### The mean nearest-neighbour distance across crystals that contain rhenium and the search for a target value

Using PET-OMat-S in UPET, we calculate the mean nearest-neighbour distance of 8 crystals that contain rhenium one by one until one reaches 2.268 Å within 0.009 Å. For every candidate, we know the mean atomic mass in advance, as the table shows.

| candidate | structure | mean atomic mass (u) |
|---|---|---|
| AlGaNi4Re2 | C2/m | 87.99 |
| YRu2ReSi2 | Cmmm | 88.90 |
| ReTeS | F-43m | 115.29 |
| MnReS4 | P2/m | 61.56 |
| Co3Pt2Re3 | Amm2 | 140.70 |
| Re3P | I-42m | 147.40 |
| CoReSi2 | P2_1 | 75.33 |
| PdReS4 | Imma | 70.14 |

Earlier work on crystals that contain rhenium shows the mean nearest-neighbour distance mostly rising together with the mean atomic mass, so candidates with a higher mean atomic mass are expected to have a larger mean nearest-neighbour distance.

Our first calculation, on PdReS4, returns 2.387 Å. Since the value lies above the target, we choose a lower mean atomic mass and calculate MnReS4 (61.56 u), which gives 2.274 Å. This crystal meets 2.268 Å, and the search concludes.